In this example we had 13 crystals of two elements and wanted to find one with a Debye temperature of 481 K, within 20 K. We calculated the Debye temperature with PBE in SIESTA, one candidate at a time.

For every candidate, the mean atomic mass was known in advance. It is given in the table below.

```
candidate     structure  mean atomic mass (u)
PtRu3        Cu3Au type                   125
AlF3               R-3c                    21
VZn3         Cu3Au type                    62
ZrN           NiAs type                    53
Mg2Ge      antifluorite                    40
PbSe          rock salt                   143
GaSb        zinc blende                    96
Si3Sn             P-4m2                    51
Ti2Al3             R-3m                    35
GaP         zinc blende                    50
FeNi             P4/mmm                    57
TaSi               Cmmm                   105
RbAu          CsCl type                   141
```

Among crystals of two elements, a higher mean atomic mass had mostly gone together with a lower Debye temperature in earlier results. This pattern helped us decide which candidate to try.

We started with ZrN. Its Debye temperature was 644 K.

This was too high, so next we chose a crystal with a higher mean atomic mass: GaSb, whose mean atomic mass is 96 u. It gave 246 K.

Using a linear estimate from the last two results, we expected the target at a mean atomic mass of about 71 u. Among the remaining candidates, VZn3 was nearest, at 62 u. It gave 437 K.

The last value was too low, so we looked for a lower mean atomic mass. With 57 u, FeNi fit, and it gave 477 K.

The value lay within the tolerance, so this crystal was the one, and the search was complete after four runs.